Target: a Young's modulus of 68.2 GPa, within 8.0 GPa, among 14 crystals that contain aluminium. Calculations run one candidate at a time, with PBE in VASP. The candidates, with formation energy as known from earlier calculations:

```
candidate	structure	formation energy (eV/atom)
AlNiCu2	F-43m	-0.270
Sc3AlGe	Pm-3m	-0.141
AlCuSeS	R3m	-0.656
AlGaAu	half-Heusler	-0.326
YSc2AlN4	P4/mmm	-1.543
AlGaInP3	Imm2	-0.408
YScAlInN4	P2/m	-1.017
Al3SbAs2	P3m1	-0.345
AlFe3	Fm-3m	-0.198
AlGaH6	Imma	0.128
Li2ZnAl	Heusler	-0.130
ScAl5N6	R3	-1.415
YScAl2O6	P-3m1	-3.245
YAlGaN3	Cm	-1.104
```

The choice follows earlier results for crystals that contain aluminium: those with a higher formation energy mostly have a lower Young's modulus. First candidate: ScAl5N6, with a Young's modulus of 245.9 GPa. That is too high, so the next candidate should have a higher formation energy: AlGaH6, with 0.128 eV/atom, which gives 68.7 GPa. This is the crystal sought, and the search ends.